Matching a target volume per atom within a set of crystals of space group Cmcm

A search is made among 9 crystals of space group Cmcm for a volume per atom of 16.29 Å³, within 0.30 Å³. One candidate at a time is calculated, with SevenNet-0 in SevenNet 0.13.0. Listed below is the mean atomic mass of each candidate, known beforehand.

| candidate | mean atomic mass (u) |
|---|---|
| HfGe2 | 107.92 |
| CsAuO | 115.29 |
| TaCrO4 | 49.49 |
| VCrO4 | 27.82 |
| Ga2O3 | 37.49 |
| HfSi2 | 78.22 |
| NbCrO4 | 34.82 |
| Zr3N2O3 | 43.71 |
| Al2SiO5 | 20.26 |

Earlier results for crystals of space group Cmcm show that those with a higher mean atomic mass mostly have a larger volume per atom. This was used to guide the choice.

For Ga2O3, taken first, the volume per atom is 9.62 Å³.

Since the last value falls short of the target, a candidate with a higher mean atomic mass is chosen. HfSi2 (78.22 u) gives 16.41 Å³.

The target of 16.29 Å³ is met by this crystal. The search is complete after two runs.